At what biaxial strain in the (001) plane does Ti4VCN4 (Immm) have a mean nearest-neighbour distance of 2.0754 Å, within 0.0020 Å? Calculations with r2SCAN in VASP 6.6.1 answer this. Runs exist for -1.6, -0.8, 0, +0.8 and +1.6 % only.

Starting at 0 % yields 2.1037 Å. So far the result is too high, and stretching a crystal usually moves its atoms apart. The search therefore moves to -0.8 %, which gives 2.0906 Å.

A straight line through the last two runs reaches the target at about -1.73 %. The nearest available setting is -1.6 %, which gives 2.0741 Å. Here the result is close enough to 2.0754 Å to fall within the tolerance, which ends the search.

For reference, the runs appear here in the order in which they were made.

| strain (%) | mean nearest-neighbour distance (Å) |
|---|---|
| 0 | 2.1037 |
| -0.8 | 2.0906 |
| -1.6 | 2.0741 |